Screening crystals that contain silver for a chosen mean nearest-neighbour distance

The task is to find, among 13 crystals that contain silver, a crystal with a mean nearest-neighbour distance of 2.782 Å, give or take 0.010 Å. We compute the candidates one by one with PBEsol in the unnamed plane-wave code.

Each candidate's mean atomic mass is given here:

| candidate | structure | mean atomic mass (u) |
|---|---|---|
| CaMgAlAgS4 | I-4 | 41 |
| Ag4As4Se7S | R3m | 82 |
| Ag4Au4Sn | Imm2 | 149 |
| Al2CuAg | P4/mmm | 56 |
| Mn2GaAgTe4 | I-42m | 100 |
| Ag2Bi2SeS3 | R-3m | 101 |
| InAgSe2 | P3m1 | 95 |
| CdAg5Pb2 | Pmm2 | 133 |
| MnAg4Sn | R3m | 101 |
| CuAgPt | half-Heusler | 122 |
| Ag3Pd3Sn2 | Pm | 110 |
| CuAgRh | P3m1 | 91 |
| Cu2AgRh | P4/mmm | 84 |

Earlier results show a trend for crystals that contain silver. A higher mean atomic mass usually comes with a larger mean nearest-neighbour distance. We choose candidates with this in mind.

We start with CdAg5Pb2, which gives 2.909 Å. Above target. Ag3Pd3Sn2 has a lower mean atomic mass, 110 u, and gives 2.783 Å. This is the crystal we wanted. We stop here.